There are 8 crystals of space group F-43m to choose from. We want one whose lattice parameter a is 6.89 Å, within 0.05 Å, and we calculate one candidate at a time with PBEsol+U in the unnamed plane-wave code. We start from what is known. The following table lists the mean atomic mass of each candidate.

| candidate | mean atomic mass (u) |
|---|---|
| ZrSiO4 | 30.55 |
| SnSiO4 | 35.13 |
| TiSiO4 | 23.32 |
| HfSiO4 | 45.10 |
| GdMgHgPt | 144.31 |
| GdAgHgPt | 165.20 |
| BaSrZrTiO6 | 46.00 |
| GdZnHgPt | 154.57 |

In earlier results for crystals of space group F-43m, crystals with a higher mean atomic mass mostly show a smaller lattice parameter a. The choice of candidate follows this trend. First in line is HfSiO4. The calculated lattice parameter a is 8.21 Å. That is too high, so next we pick a crystal with a higher mean atomic mass: GdAgHgPt, at 165.20 u. It gives 6.84 Å. We stop at GdAgHgPt. Its value of 6.84 Å meets the target of 6.89 Å, after two runs in total.